### Finding the share of Pb replaced by Hf that gives PbO2 (rutile) the wanted band gap

For PbO2 (rutile), we search for the share of Pb replaced by Hf that gives a band gap of 2.78 eV within 0.10 eV, calculating each setting with HSE06 in VASP. Keep in mind that calculations are available only at 0, 25, 50, 75 and 100 %, so the answer has to be one of these settings.

The first run, at 25 %, gives 1.53 eV. Since the result lies below the target and a single run shows no trend, we add a run at 75 %. It gives 3.09 eV.

Since 25 % and 75 % bracket the target, the next run is at 50 %, in between. We obtain 2.37 eV. We have run out of settings. The results for 50 % and 75 %, two neighbours in the list, bracket the target of 2.78 eV, but each misses it by more than the tolerance allows. The nearer one is 75 % with 3.09 eV. Linear interpolation between the two suggests a value of about 64 % would hit the target.